A series of PBEsol calculations in GPAW was undertaken to establish the biaxial strain in the (0001) plane at which the volume per atom of Mg3Au (P6_3/mmc) lies within 0.05 Å³ of 19.62 Å³. Runs are possible at -1.6, -0.8, 0, +0.8 and +1.6 % and at no other settings.

The initial run was made at 0 % and produced 19.86 Å³. The value obtained so far is too high. Since stretching a crystal usually gives it more volume, the next run was made at -1.6 %, which gives 19.36 Å³. A linear estimate from the last two results places the target at about -0.77 %. The run was made at -0.8 %, the closest setting available, and yielded 19.60 Å³. The result is within the tolerance, so no further runs are required.